Which of these 10 films with (001) faces has a maximum atomic spin moment of 0.92 μB, within 0.10 μB? To find out, I calculate the maximum atomic spin moment for one candidate at a time with r2SCAN in VASP. Before these calculations, the structures had been relaxed with PBEsol.

From earlier calculations, the density of states near the Fermi level of each candidate is already known. Here they are:

```
candidate	crystal structure	film	DOS within 0.2 eV of the Fermi level (states/eV per atom)
CoRu3(001)	C2/m	9.1 Å	1.07
NiPd(001)	C2/m	4.3 Å	1.19
MnSi(001)	P2_13	6.7 Å	0.54
FeNi(001)	C2/m	4.3 Å	0.81
Co4Ni(001)	Immm	12.2 Å	0.91
Gd10Y5Au3Te12(001)	–	9 Å, Gd at the surface	0.49
MnAu2(001)	I4/mmm	8.7 Å	0.38
Fe2As(001)	P4/nmm	5.8 Å	0.87
CoIr2(001)	C2/c	10.8 Å	1.13
CoPt(001)	P2/m	12.9 Å	0.88
```

The choice was guided by earlier results for films with (001) faces, where those with a higher density of states near the Fermi level mostly had a smaller maximum atomic spin moment. First came Gd10Y5Au3Te12(001). Its maximum atomic spin moment came out at 6.91 μB. The value is too high, so the next choice was NiPd(001), whose density of states near the Fermi level is higher at 1.19 states/eV per atom. It came out at 0.91 μB. Since that is close enough to 0.92 μB, this crystal is the one the search was meant to find, and the search ends after two runs.